The task is to find the strain along [001] under uniaxial stress at which Ba2HfTiO6 (P4/mmm) has a uniaxial stress of -3.1 GPa, to within 0.5 GPa, using calculations with PET-OMAD-S in UPET 0.3.1. Keep in mind that runs are available only at -1.5, -0.75, +0.75 and +1.5 %, so the answer has to be one of these values.

As a starting point we take +1.5 %, and the result is 3.8 GPa. Since the value is too high and more stretching needs more tensile stress, there is no need to test settings on the other side. The next run, at -0.75 %, produces -2.1 GPa. Since the last step helped but fell short, we take a further step to -1.5 %. The result is -4.4 GPa. At this point the search stops without success: the settings -1.5 % and -0.75 % are adjacent, their results bracket the target of -3.1 GPa, and both lie outside the tolerance. The nearest result belongs to -0.75 % and is -2.1 GPa. A straight line through the two points crosses the target near -1.08 %.